Selecting from crystals of space group P-4m2 that contain phosphorus by elastic constant C44

Which of 10 crystals of space group P-4m2 that contain phosphorus has an elastic constant C44 of 111 GPa, within 3 GPa? The elastic constant C44 is calculated for one candidate at a time with PBEsol in VASP 6.6.1. The formation energy of each candidate is known from earlier calculations and is listed below.

```json
[
  {"candidate": "In4AsP3", "formation energy (eV/atom)": -0.1953},
  {"candidate": "In3CuP2Te2", "formation energy (eV/atom)": -0.2016},
  {"candidate": "B2AsP", "formation energy (eV/atom)": -0.2167},
  {"candidate": "In3AuP2Te2", "formation energy (eV/atom)": -0.1628},
  {"candidate": "Ga3CuP2Te2", "formation energy (eV/atom)": -0.2832},
  {"candidate": "Al2Ga3InP6", "formation energy (eV/atom)": -0.4114},
  {"candidate": "Al3CuP2Te2", "formation energy (eV/atom)": -0.4009},
  {"candidate": "Al2Ga2Sb3P", "formation energy (eV/atom)": -0.1326},
  {"candidate": "AlIn5P6", "formation energy (eV/atom)": -0.2556},
  {"candidate": "AlB3P4", "formation energy (eV/atom)": -0.2991}
]
```

The selection is guided by a trend seen in earlier results for crystals of space group P-4m2 that contain phosphorus: those with a higher formation energy tend to have a lower elastic constant C44. For the first candidate, In4AsP3, the elastic constant C44 comes out as 41 GPa. The result is too low, so a crystal with a lower formation energy is taken next: AlB3P4, with a formation energy of −0.2991 eV/atom. It gives 112 GPa. This candidate satisfies the target within the tolerance, which completes the search after two runs.